At which strain along [111] under uniaxial stress would the uniaxial stress of BaSnO3 (cubic perovskite) come to -1.1 GPa, within 0.2 GPa? We answered this with rigid-ion Morse runs in LAMMPS 22 Jul 2025. The available runs covered -1, -0.5, +0.5 and +1 % and no other settings.

The first run, at -1 %, gave -2.4 GPa. So far the value had been too low. As more stretching needs more tensile stress, the search continued at -0.5 %, where the result was -1.2 GPa. That result lay close enough to the target of -1.1 GPa, so no further runs were made.